The share of Ge replaced by Si at which the lattice parameter b of BaGeO3 (P2_12_12_1) reaches 5.8411 Å, within 0.0080 Å, is sought. It is determined by calculations with rigid-ion Morse in LAMMPS 22 Jul 2025. Only the settings 0, 25, 50, 75 and 100 % can be used for runs.

The search is begun at 50 %, where 5.7982 Å is found.

As the result is too low and a single run does not indicate the direction, a second calculation is performed at 100 %, yielding 5.7149 Å.

On a straight line through the last two results the target lies near 24 %. This is approximated by 25 %, which gives 5.8358 Å.

The target of 5.8411 Å is thus reached within the tolerance, and the search ends here.